**Finding the strain along [111] under uniaxial stress that gives Ni3Ge (Cu3Au type) a target density**

Here we search for the strain along [111] under uniaxial stress that brings the density of Ni3Ge (Cu3Au type) to 9.367 g/cm³ within 0.005 g/cm³, using r2SCAN in the unnamed plane-wave code. Keep in mind that runs are possible only at -0.8, 0, +0.8 and +1.6 %.

The starting run at +0.8 % comes out at 9.332 g/cm³. So far the result is too low. We know that stretching a crystal usually lowers its density, and this tells us which side to move to. The next setting is 0 %, and it gives 9.368 g/cm³. Since this lies within the tolerance, we stop here. If we interpolate between the runs, the value of exactly 9.367 g/cm³ falls at about +0.022 %.